**Selection of a crystal by energy above the bulk among sheets that contain chromium**

To identify a crystal with an energy above the bulk of 0.337 J/m² (tolerance 0.010 J/m²) among 16 sheets that contain chromium, candidates were calculated sequentially with rev-vdW-DF2 in VASP.

Values of mean nearest-neighbour distance for each candidate, from earlier calculations, are listed below.

```
candidate           form  mean nearest-neighbour distance (Å)
VCrCl6          2 layers                                 2.35
Cr2Cl3F3    single layer                                 2.10
HfCrTe2S2       2 layers                                 2.53
MnCrP2S6        2 layers                                 2.15
NbCrTe4     single layer                                 2.72
CrPS4       single layer                                 2.11
CrWSn2S8    single layer                                 2.29
CrSbS3          3 layers                                 2.41
CrBrO           2 layers                                 2.14
TiCrS4      single layer                                 2.36
CrTeSe          3 layers                                 2.54
TiCrTe4     single layer                                 2.71
CrAsBr          4 layers                                 2.48
CrClO       single layer                                 2.09
CrAgP2Se6   single layer                                 2.33
Cr3CoS4Br4  single layer                                 2.37
```

Among sheets that contain chromium, a larger mean nearest-neighbour distance has mostly been found together with a higher energy above the bulk in earlier results. This trend is used to select candidates.

The first candidate is CrAgP2Se6. Its energy above the bulk comes out as 0.282 J/m². The result falls short of the target. The next candidate has a larger mean nearest-neighbour distance: CrSbS3 (2.41 Å), which gives 0.332 J/m². With this result the target of 0.337 J/m² is met. This is the crystal sought.